### Finding the biaxial strain in the (010) plane that gives Li5AgCl6 (C2/m) a chosen band gap

We seek the biaxial strain in the (010) plane at which Li5AgCl6 (C2/m) has a band gap of 3.90 eV, to within 0.01 eV. The answer comes from vdW-DF-C09 calculations run in SIESTA. The geometries used here come from an earlier relaxation with LDA. The accessible settings are limited to -2, -1, 0, +1 and +2 %.

The first setting tried is 0 %. It gives 3.93 eV. This value is too high. One run does not show which way to move, so a second run is made at +2 %. It gives 3.87 eV.

A straight line through the last two runs reaches the target at about +1.0 %. The nearest available setting is +1 %, which gives 3.90 eV. This result is within the tolerance. No further run is needed.

The following table summarizes every run in chronological order.

| strain (%) | band gap (eV) |
|---|---|
| 0 | 3.93 |
| 2 | 3.87 |
| 1 | 3.90 |